I looked for the biaxial strain in the (001) plane at which the density of LiFeS2 (P-3m1) reaches 3.663 g/cm³, within 0.010 g/cm³, by calculating it with PET-OMat-S in UPET. Only -1.5, 0, +1.5 and +3 % can be used as settings.

Starting at 0 %, I obtain 3.718 g/cm³.

At this point the result was too high. It is known that stretching a crystal usually lowers its density, so the next run used +1.5 % and gave 3.657 g/cm³.

That is close enough to the target of 3.663 g/cm³, and no further runs were needed.